Reaching a wanted Fermi velocity in MnCo2 (CdI2 type) by adjusting the pressure

We now ask at which pressure the Fermi velocity of MnCo2 (CdI2 type) reaches 2.935 ×10⁵ m/s, to within 0.004 ×10⁵ m/s, and we answer this with calculations using PBEsol in Quantum ESPRESSO 7.5. Here the choice is limited: a run can be performed at 0, 2.5, 5 and 7.5 GPa, and at no other setting.

Our first run is made at 0 GPa and returns 2.883 ×10⁵ m/s. A value that is too low at an end of the range tells us which way to go, since settings exist on one side only. The next step is 5 GPa, and this run gives 2.938 ×10⁵ m/s. This meets the target of 2.935 ×10⁵ m/s within the tolerance, which brings the search to an end.